In this exercise, the strain along [0001] under uniaxial stress is varied until the mean nearest-neighbour distance of Al2Ga2Sb3As (R3m) equals 2.5791 Å within 0.0006 Å. The values are calculated with r2SCAN using the unnamed plane-wave code. Calculations are available only at the following settings: -2.25, -1.5, -0.75 and 0 %.

Starting at -1.5 %, we obtain 2.5757 Å.
Because stretching a crystal usually moves its atoms apart, a result that is too low tells us on which side of the current setting to look. The next run uses -0.75 % and yields 2.5791 Å.
This value is close enough to 2.5791 Å, and the search is complete after two runs.